I am looking for a crystal among 13 crystals that contain antimony whose Debye temperature is 239.39 K, give or take 10.00 K. Each candidate is calculated separately with MACE-MPA-0 in MACE. The table below lists the mean nearest-neighbour distance of each candidate from earlier calculations.

```
candidate	mean nearest-neighbour distance (Å)
K2BiSbO6 (R3)	2.1677
Al2In5Sb7 (R3m)	2.7803
TaAg2SbO6 (R-3)	2.1001
Ga2In2SbAs2P (Pm)	2.5365
TiMnSbAs (P3m1)	2.6021
BaSrBiSb5 (P4/mmm)	3.4939
Y3Sb2S (P-3m1)	2.9678
BaSrBi5Sb (P4/mmm)	3.5719
B4SbAsP2 (Pmm2)	2.0379
Cd4B3SbO10 (Cm)	1.6590
Ga2In2Sb3P (Amm2)	2.6115
Ni12Sn3Sb (Pmm2)	2.5627
Fe4Sb2TeSe (P-6m2)	2.5478
```

Earlier results for crystals that contain antimony show that those with a larger mean nearest-neighbour distance mostly have a lower Debye temperature. This relation guides the choice among the candidates.

1. The first candidate is Cd4B3SbO10, with a Debye temperature of 340.16 K.
2. That is too high, so the next candidate should have a larger mean nearest-neighbour distance. I chose K2BiSbO6, whose mean nearest-neighbour distance is 2.1677 Å. It gives 307.48 K.
3. Since the result is above the target, I picked a crystal with a larger mean nearest-neighbour distance: Ga2In2SbAs2P, at 2.5365 Å. It gives 242.01 K.

That matches the target of 239.39 K, and the search ends after three runs.